The question was which of these 13 crystals that contain tellurium has a minimum direct gap of 0.908 eV, give or take 0.070 eV. I ran the candidates one by one with LDA (VWN) in FLEUR MaX-R8.1. Before these runs, the structures were relaxed with a different method, PBE.

Each candidate's mean atomic mass was already available:

| candidate | structure | mean atomic mass (u) |
|---|---|---|
| BeTe | zinc blende | 68.31 |
| Ga2CdTe4 | I-4 | 108.89 |
| LiYTeO | P3m1 | 59.86 |
| TeO3 | R-3c | 43.90 |
| Pb3TeSe2 | Immm | 151.19 |
| La2CdP2Te | P-6m2 | 96.63 |
| Zn4Te3Se | P3m1 | 90.41 |
| La2BeP2Te | P-6m2 | 79.40 |
| MgTe | zinc blende | 75.95 |
| CaMgTeSe | R3m | 67.74 |
| ZnTe | wurtzite | 96.49 |
| SnPbTe2 | R-3m | 145.28 |
| MgZnTe2 | P3m1 | 86.22 |

Earlier results help here. For crystals that contain tellurium, those with a higher mean atomic mass mostly show a smaller minimum direct gap. So the mean atomic mass guides the search.

La2CdP2Te came first, with a result of 1.399 eV.

Too high. Next was Ga2CdTe4, with a higher mean atomic mass of 108.89 u. The result was 0.865 eV.

This one fits, so I stopped here.